One by one, 8 crystals of space group P-62m can be calculated with PET-OMAD-S+D3(BJ) in UPET. The question is which of them has a lattice parameter c of 5.9652 Å, within 0.0800 Å. For each candidate, the table below gives its mean atomic mass, which is known beforehand.

| candidate | mean atomic mass (u) |
|---|---|
| Ca3Ag3AsP2 | 64.5 |
| Mg4AsBr5 | 57.2 |
| Mg4AsCl5 | 34.9 |
| AlB5N6 | 13.8 |
| Mg4AsBr3Cl2 | 48.3 |
| GaB5N6 | 17.3 |
| Ca3Ag3Sb2As | 84.7 |
| ScB5N6 | 15.3 |

A pattern from earlier results for crystals of space group P-62m helps here: those whose mean atomic mass is higher mostly have a lattice parameter c that is smaller. Calculated first, Ca3Ag3AsP2 yields a lattice parameter c of 4.1252 Å. The result is too low. Aiming higher, we pick a candidate with a lower mean atomic mass, namely ScB5N6 with 15.3 u, and obtain 5.9691 Å. The value lies within the tolerance, which makes this crystal the answer to the search.